Using GPAW with GLLB-SC, we change the strain along [001] under uniaxial stress for SnO2 (rutile) until its band gap lies within 0.01 eV of 2.73 eV. Before the property calculations, each structure was relaxed with PBE. Only -1.5, -0.75, 0, +0.75 and +1.5 % are available as settings for the runs.

We start at +0.75 % and obtain 2.53 eV. The value is too low, and with only one run the direction is open, so a second run is made at 0 %. Result: 2.59 eV. A linear estimate based on the last two runs gives about -1.75 %. The closest setting available is -1.5 %, with 2.72 eV. The result is close enough to 2.73 eV, and the search ends here.